Target: a band gap of 4.86 eV for BN (P6_3/mmc), within 0.03 eV. Setting varied: biaxial strain in the (0001) plane. Each run is calculated with G0W0@PBE in VASP. The crystal structures were relaxed beforehand with a different method, rev-vdW-DF2. Only the settings -1.5, 0, +1.5 and +3 % are supported for runs.

At 0 %, the first run yields 5.09 eV. The value is above the target, and the direction is not yet known. A second run is made at -1.5 %, giving 5.25 eV.

Drawing a straight line through the last two results puts the target near +2.2 %. The next run uses +1.5 % and gives 4.93 eV. The result moved toward the target but fell short, so the next run is at +3 %, further on. It gives 4.76 eV. Between +1.5 % and +3 % the result passes the target of 4.86 eV, but both values stay outside the tolerance and no further setting is available. The best result is 4.93 eV, at +1.5 %. A straight line through the two results reaches the target at about +2.1 %.

The complete sequence of runs, as performed, is given in the table that follows.

\begin{tabular}{lr}
\hline
strain (\%) & band gap (eV) \\
\hline
0 & 5.09 \\
-1.5 & 5.25 \\
1.5 & 4.93 \\
3 & 4.76 \\
\hline
\end{tabular}